Calculations at the SCAN level in VASP are used here to find, one by one, which of 9 crystals that contain titanium has a density of states near the Fermi level of 0.41 states/eV per atom, within 0.02 states/eV per atom. The crystal structures used here had been relaxed beforehand with LDA.

Known values of mean atomic mass for the candidates are collected below.

| candidate | structure | mean atomic mass (u) |
|---|---|---|
| ZrTiSi4 | Amm2 | 41.9 |
| Ti3NbSi4 | Pmmm | 43.6 |
| Ti2N | I4_1/amd | 36.6 |
| Ti3TaSi4 | Pmmm | 54.6 |
| La2TiFeO6 | P4/mmm | 47.8 |
| Hf2Ti7 | Amm2 | 76.9 |
| TiRu2WN2 | P4mm | 77.0 |
| TiSi | Cmmm | 38.0 |
| TiWSi4 | F222 | 57.3 |

Earlier results for crystals that contain titanium show that those with a higher mean atomic mass mostly have a higher density of states near the Fermi level. This guides the choice among the candidates. Starting with Hf2Ti7, the calculation gives 0.82 states/eV per atom. Too high. Next is Ti3NbSi4, whose mean atomic mass of 43.6 u is lower, with a result of 0.51 states/eV per atom. Since the result is too high, Ti2N is chosen next for its lower mean atomic mass of 36.6 u, and it gives 0.40 states/eV per atom. Being within the tolerance, this crystal concludes the search.